Question: at which biaxial strain in the (001) plane does the density of Hf2Ti3N5 (Immm) reach 9.13 g/cm³, within 0.01 g/cm³? The answer is obtained from CHGNet 0.3.0 calculations in the chgnet package. Calculations are available only at -1.6, -0.8, 0, +0.8 and +1.6 %.

Run 1: 0 %, result 9.02 g/cm³.
The result is too low. The next setting, -0.8 %, was taken on the side indicated by the fact that stretching a crystal usually lowers its density. It gave 9.07 g/cm³.
A straight line through the last two results puts the target near -1.76 %. At -1.6 %, the nearest setting available, the value is 9.13 g/cm³.
The deviation from the target 9.13 g/cm³ is within the tolerance, so the search stops here.